# Screening crystals that contain copper by formation energy

Among 12 crystals that contain copper, the aim is to find one with a formation energy of −0.88 eV/atom, within 0.08 eV/atom, by calculating the formation energy with vdW-DF-cx in SIESTA 5.4.2 for one candidate after another.

For every candidate the mean atomic mass is already known, as listed below.

| candidate | mean atomic mass (u) |
|---|---|
| InCu2Sb (P-6m2) | 90.92 |
| TaCuS2 (P6_3mc) | 77.15 |
| Zn2GaCuTe4 (I-42m) | 96.80 |
| AlCuO2 (I-42d) | 30.63 |
| Al3Cu3Ir2 (C2/m) | 82.00 |
| InCuSn2O6 (R3) | 51.18 |
| CaCu5 (P6/mmm) | 59.63 |
| RbMnCuN2 (P-4m2) | 46.39 |
| Cu3AsS3 (R3c) | 51.68 |
| Cu2NF (P-4m2) | 40.02 |
| LaCuO3 (cubic perovskite) | 50.09 |
| CuAg (CsCl type) | 85.71 |

Earlier results for crystals that contain copper show that those with a higher mean atomic mass mostly have a higher formation energy, which guides the choice among these candidates. The first candidate is InCu2Sb, and its formation energy comes out as 0.07 eV/atom. Since the result is too high, the next candidate has a lower mean atomic mass. This is CaCu5, at 59.63 u, and it gives −0.10 eV/atom. Next, because the value is too high, comes Cu2NF, whose mean atomic mass of 40.02 u is lower. Its result is −0.27 eV/atom. That is too high, so a crystal with a lower mean atomic mass comes next: AlCuO2, whose mean atomic mass is 30.63 u. It gives −1.97 eV/atom. No crystal was found. According to the guiding rule and the values computed so far, the wanted structure should have a mean atomic mass between 30.63 u and 40.02 u, but no untried candidate has a value in that range. The closest result was the −0.27 eV/atom obtained for Cu2NF.